Goal: find the shear strain between [100] and [010] at which the minimum direct gap of Sc2InN3 (Immm) equals 3.247 eV to within 0.005 eV. Method: GLLB-SC calculations in GPAW. The crystal structures were relaxed beforehand with a different method, PBEsol. Runs can be done at 0, +2.25, +4.5 and +6.75 %, and at no other setting.

At +6.75 %, the first run gives 3.121 eV. The result of the first run, made at the edge of the range of settings, was below the target. This leaves settings on one side only. Of these, +2.25 % is run next, with the result 3.238 eV.

Continuing in the same direction, we run at 0 %. The result is 3.250 eV. The result meets the target of 3.247 eV within the tolerance. The search stops here. Exactly 3.247 eV would lie at about +0.56 %, by interpolation between the runs.